### Finding a target band gap among crystals that contain oxygen

Candidates come from a set of 10 crystals that contain oxygen, and PBE calculations in the unnamed plane-wave code give the band gap of each in turn until one reaches 1.459 eV, within 0.090 eV. The table below collects the formation energy of the candidates from earlier calculations.

```
candidate          structure  formation energy (eV/atom)
TaTeO                   Cmmm                     −1.1234
Ni3HgO4                Pm-3n                     −0.5101
RbKCu2O3                R-3m                     −0.7606
LaAl2GaO6                 R3                     −2.6874
Fe2RuBiO6                 R3                     −1.0259
CaSnO3      cubic perovskite                     −2.0417
Be3CdO4                 Amm2                     −2.0549
K2Nb2Se3O3               R3m                     −1.4768
SnO2                    Pbcn                     −1.5947
ZrHfTiO6                Imm2                     −3.1273
```

For crystals that contain oxygen, earlier results indicate that the formation energy and the band gap mostly move in opposite directions. The search therefore picks candidates by their formation energy.

1. A calculation on ZrHfTiO6 opens the search and returns 1.704 eV.
2. Too high, so we turn to LaAl2GaO6, whose formation energy of −2.6874 eV/atom is higher. It gives 3.747 eV.
3. For LaAl2GaO6, the rule of thumb fails: the result moves away from the target. The formation energy is therefore only a rough guide, and we keep searching. To bring the result down toward the target, we choose a higher formation energy: TaTeO with −1.1234 eV/atom, giving 0.000 eV.
4. A straight line through the last two results puts the target at a formation energy of about −1.7324 eV/atom. Of the remaining candidates, SnO2 comes nearest (−1.5947 eV/atom) and gives 0.989 eV.
5. Joining the last two results by a straight line gives a formation energy of roughly −1.8187 eV/atom. We take CaSnO3 (−2.0417 eV/atom), the nearest candidate left, and obtain 1.403 eV.

With this result, the crystal matches the target, and the search finishes.